At which share of Si replaced by Pb does the density of SiGe (zinc blende) come to 6.39 g/cm³, within 0.20 g/cm³? We answered this with PBE calculations in GPAW. Only 0, 25, 50, 75 and 100 % are available as settings for the runs.

A first calculation at 0 % yields 3.78 g/cm³.

The first run, at one end of the range of settings, gave a value below the target. All remaining settings lay on one side of it. We therefore ran 50 % next, which gave 5.84 g/cm³.

From a straight line through the last two results, the target lies at about 63 %. At 75 %, the closest setting, the value is 6.51 g/cm³.

This lies within the tolerance, which ends the search after three runs.